## Determination of the strain along [010] under uniaxial stress at which Si2N2O (Cmc2_1) attains a given minimum direct gap

At what strain along [010] under uniaxial stress does the minimum direct gap of Si2N2O (Cmc2_1) come to 4.845 eV? A result within 0.006 eV is accepted, and each run is made with PBE in VASP. Calculations can be carried out at the following settings only: -2.4, -1.2, 0, +1.2 and +2.4 %.

A first run is made at 0 %, and a value of 4.920 eV is obtained. This is too high, and from a single run the direction of the next step cannot be known. A second run is therefore made at +2.4 %, giving 4.849 eV. The result agrees with the target within the tolerance, so the search is stopped after two runs.